The question addressed here is what pressure gives KTi2BiO6 (Fm-3m) a minimum direct gap of 1.742 eV, to within 0.008 eV. Each step is a calculation with revPBE, carried out in SIESTA 5.4.2. Before these calculations, all geometries had been optimised using r2SCAN. The available settings are limited to 0, 2, 4, 6 and 8 GPa.

At 4 GPa, the starting point, the result is 1.758 eV.

This is too high, and a single run does not show which direction to take, so a second run is made at 2 GPa. It gives 1.719 eV.

No setting meets the target. The results for the neighbouring settings 2 GPa and 4 GPa lie either side of 1.742 eV, but neither falls within the tolerance. The closer of the two is 4 GPa, at 1.758 eV, and a straight line between them reaches 1.742 eV at about 3.2 GPa.